Density across crystals that contain carbon

This page tracks a search among 9 crystals that contain carbon. The goal is a density of 3.0 g/cm³, give or take 0.1 g/cm³. Candidates are calculated one by one with PBE in the unnamed plane-wave code.

We list the mean atomic mass of each candidate, which is already known.

\begin{tabular}{lrr}
\hline
candidate & structure & mean atomic mass (u) \\
\hline
Si2Ge2C & Cm & 42.7 \\
Si5C3 & R3m & 22.1 \\
VCr3C4 & Pmmm & 31.9 \\
Pr3AlC & Pm-3m & 92.3 \\
TaSi4C5 & R3m & 35.3 \\
Na4Mg2CS2 & P4/mmm & 24.1 \\
TaC & P6\_3mc & 96.5 \\
SnC & R-3m & 65.4 \\
Si2SnCO8 & Cmmm & 26.2 \\
\hline
\end{tabular}

Among crystals that contain carbon, a higher mean atomic mass mostly goes with a higher density. This comes from earlier results. It helps us pick the next candidate.

1. First up is Pr3AlC, with a density of 6.2 g/cm³.
2. The result is above the target. The next candidate should have a lower mean atomic mass. We take SnC, whose mean atomic mass is 65.4 u, and get 6.4 g/cm³.
3. The result for SnC does not follow the trend. The mean atomic mass is not the only thing that counts. Since the value is too high, we look for a lower mean atomic mass. Si2SnCO8 has 26.2 u. It gives 4.7 g/cm³.
4. Above target. The next choice is Si5C3, with a lower mean atomic mass of 22.1 u. Its result is 3.0 g/cm³.

The result is close enough to the target. So this crystal is the one we wanted.